Screening crystals that contain indium for a target band gap

My aim is a crystal among 11 crystals that contain indium with a band gap of 0.36 eV, give or take 0.06 eV. I run revTPSS calculations in VASP 6.6.1 for one candidate after another. The starting point was a set of structures relaxed earlier with PBEsol. Here is the mean atomic mass of every candidate, known in advance.

```
candidate	mean atomic mass (u)
In4SbP3 (I-42m)	84
InSb (zinc blende)	118
AlGaIn2P4 (Cm)	56
AlGaIn4P6 (P3m1)	62
AlGaInAs3 (Pmn2_1)	73
GaInSbN (Pm)	80
GaInSe3 (C2/m)	84
LaInO3 (P3m1)	60
InN (zinc blende)	64
Sc6InN7 (R-3m)	34
AlGa2InO6 (R3)	38
```

Earlier results for crystals that contain indium indicate that the band gap tends to be smaller when the mean atomic mass is higher, so I chose candidates with this in mind.

The first candidate is LaInO3, with a band gap of 1.62 eV. The value is above the target. I therefore chose In4SbP3, with its higher mean atomic mass of 84 u, and got 0.35 eV. With this result, I have found the crystal I was looking for, after two runs.